Which of 12 crystals of three elements has a mean nearest-neighbour distance of 1.7529 Å, within 0.0400 Å? The mean nearest-neighbour distance is calculated with PBEsol in VASP 6.6.1, one candidate at a time.

Each candidate is listed below with its mean atomic mass, which is already known.

```
candidate  structure  mean atomic mass (u)
NbWO5           I4mm                 50.96
AlCu5Hg2        Fmmm                 93.24
BaMg2As2      I4/mmm                 67.16
BaBi2Cl8        C2/m                 76.26
CdSiO3           R32                 37.70
CdCu7O8         P3m1                 42.83
Ag2Au3Pt5         P1                178.21
Zn3BN3        P4/mmm                 35.57
Zr2Hf2N3         R3m                 83.06
Ta2Co12P7        P-6                 61.23
Co2RuSi6        Immm                 43.05
MgIn2Se4       I-42m                 81.40
```

As a guide, earlier data on crystals of three elements show that the mean nearest-neighbour distance is mostly larger for those whose mean atomic mass is higher.

Candidate 1 is Co2RuSi6, and the result is 2.3201 Å. With the result too high, the search turns to a lower mean atomic mass. Zn3BN3, with 35.57 u, gives 1.7444 Å. The result agrees with the target of 1.7529 Å within the tolerance. The search ends with this crystal.